We want to know at which biaxial strain in the (100) plane the minimum direct gap of ZrPtSe4 (P2/c) comes to 0.90 eV, allowing 0.01 eV either way. HSE06@PBE calculations in GPAW 26.7.0 will tell us. For the geometry, we used structures that had already been relaxed with PBE+D3(BJ). You can only run the calculation at the following settings: -1, -0.5, 0, +0.5 and +1 %.

At 0 %, the first calculation gives 0.86 eV. Too low so far. Since one run says nothing about the direction, we add a run at -1 %. It gives 0.94 eV. From a straight line through the last two points, the target should lie near -0.50 %. The closest setting we can use is -0.5 %, and there the result is 0.90 eV. This lies within the tolerance of the target, so no further runs are needed.